We search for the thickness of a film with (111) faces that brings the mean nearest-neighbour distance of CoSi2 (fluorite) to 2.3046 Å ± 0.0005 Å, using SevenNet-l3i5 in SevenNet. Calculations are available only at 9.2, 12.3, 15.3 and 18.4 Å.

The first run, at 9.2 Å, gives 2.2985 Å.
Too low a value from the first run, made at the outermost setting, leaves one side to search. Running 15.3 Å next yields 2.3076 Å.
The results at 9.2 Å and 15.3 Å bracket the target. A run at 12.3 Å, in between, yields 2.3047 Å.
The tolerance is met, and the search concludes.